For 9 crystals that contain rubidium, r2SCAN calculations in the unnamed plane-wave code determine the elastic constant C11 one crystal at a time until one matches 213.09 GPa within 7.00 GPa. Earlier calculations supply these values of the formation energy for the candidates:

| candidate | structure | formation energy (eV/atom) |
|---|---|---|
| Rb2TaNbO6 | P4/mmm | −2.7544 |
| RbPb2AsBr2 | P-6m2 | −1.0107 |
| RbSr2AsBr2 | P-6m2 | −1.8545 |
| Rb3Mo2Cl9 | P6_3/mmc | −1.7114 |
| RbMgBi | P4/nmm | −0.6193 |
| Rb3Cr2Cl9 | P6_3/mmc | −1.9028 |
| RbF | rock salt | −2.8765 |
| Rb3As5O9 | P31m | −1.5289 |
| Rb2KNb3O9 | P3m1 | −2.7253 |

Among crystals that contain rubidium, a higher formation energy mostly goes with a lower elastic constant C11, according to earlier results. The search uses this to pick candidates.

For Rb3As5O9, the first candidate, the calculation yields 33.07 GPa. The result falls short of the target. We pick Rb2KNb3O9, with a lower formation energy of −2.7253 eV/atom, and obtain 213.16 GPa. This crystal reaches the target of 213.09 GPa within the tolerance, and the search stops.